The biaxial strain in the (001) plane at which WMoSe2S2 (Pm) reaches the target band gap

This search looks for the biaxial strain in the (001) plane at which the band gap of WMoSe2S2 (Pm) equals 0.733 eV, with a tolerance of 0.004 eV. The calculations are done with PBE+D3(BJ) in the unnamed code. No setting other than -1, 0, +1 and +2 % is available for a run.

At 0 %, the starting point, the result is 0.723 eV.
A second point is needed, as the first is too low and says nothing about the trend. At -1 % the value is 0.744 eV.
The target of 0.733 eV falls between the results of the neighbouring settings -1 % and 0 %. Both results lie outside the tolerance, so no setting is found. Of the two, 0 % comes closest, with 0.723 eV. Interpolating linearly gives about -0.5 %.